## A search over crystals that contain silver for a chosen elastic constant C12

In this exercise we look among 12 crystals that contain silver for one with an elastic constant C12 of 180.7 GPa, within 7.0 GPa. The elastic constant C12 is calculated for one candidate at a time with PET-OMAD-S in UPET. Before starting, we gather the formation energy of each candidate from earlier calculations in the following table.

| candidate | formation energy (eV/atom) |
|---|---|
| AlCu2Ag (R3m) | -0.09 |
| Rb2AgBiBr6 (P4/mmm) | -1.15 |
| MgAlAg2 (Heusler) | -0.20 |
| AlAgPtRu (F-43m) | -0.15 |
| Cu2AgPd (P4/mmm) | -0.03 |
| AlGaAg2Se4 (I-4) | -0.49 |
| Ba3AgN (P6_3/mmc) | -0.30 |
| BaAgAs (P6_3/mmc) | -0.77 |
| AgW4 (I4/m) | 0.42 |
| Al3InAg4 (P-6m2) | -0.03 |
| SrAgAs (P4_2/mmc) | -0.51 |
| CuAg4AuSn6 (R-3) | -0.03 |

Earlier results for crystals that contain silver show that those with a higher formation energy mostly have a higher elastic constant C12, and we use this to guide the choice of candidates.

Our first choice is AlCu2Ag. Its elastic constant C12 is 99.1 GPa.

Too low. A crystal with a higher formation energy should bring us closer, so we try AgW4 with 0.42 eV/atom, which gives 177.7 GPa.

That makes this crystal the one sought, and no further candidates need to be checked.